### Search among crystals of three elements for a specified maximum zone-centre phonon frequency without LO shift

A maximum zone-centre phonon frequency without LO shift of 310.3 cm⁻¹, within 20.0 cm⁻¹, was sought among 11 crystals of three elements by calculating one candidate at a time with MACE-MPA-0 in MACE 0.3.16. For each candidate, the volume per atom is known from previous calculations and is shown in the table below.

```
candidate  structure  volume per atom (Å³)
MgZn2P2        P-3m1                  17.9
Zn3CdO4        P-43m                  13.4
AlIn2As3       I-4m2                  27.4
ZrSiS         P4/nmm                  16.8
ZrNi2Sn     P6_3/mmc                  16.1
ZnTeO4          Pnma                  14.3
GaNi3Hg2      P4/mmm                  14.7
ZrSiC2          Pmm2                  12.0
PdPb2O3         Immm                  16.1
YTiO3           R-3c                  11.8
TaNb7N8         P2/m                  11.1
```

In the search, use was made of the tendency, seen in earlier results for crystals of three elements, of a larger volume per atom to go mostly with a lower maximum zone-centre phonon frequency without LO shift.

1. A value of 819.2 cm⁻¹ was obtained for the first candidate, ZrSiC2.
2. Too high a result led to the choice of a crystal with a larger volume per atom, namely MgZn2P2 (17.9 Å³), which yielded 279.4 cm⁻¹.
3. A straight line through the last two results places the target at a volume per atom of about 17.6 Å³. Of the remaining candidates, ZrSiS comes nearest (16.8 Å³), and it gave 330.3 cm⁻¹.

The search ended with ZrSiS, whose value of 330.3 cm⁻¹ meets the target of 310.3 cm⁻¹.